Using PBEsol in the unnamed code, I searched for the pressure at which the volume per atom of InFeAgPd (F-43m) equals 15.1 Å³, within a tolerance of 0.1 Å³. The calculations can only be carried out at 0, 2, 4 and 8 GPa, so the answer is limited to these settings.

At 0 GPa, the first calculation gave 15.9 Å³. It is known that pressure lowers the volume per atom. As the value was too high, the next run used 2 GPa, and the result was 15.7 Å³.

A linear estimate based on the last two runs gives about 8.0 GPa, so I took the nearest available setting, 8 GPa. It gave 15.1 Å³. With this result the target is met within the tolerance, after three runs.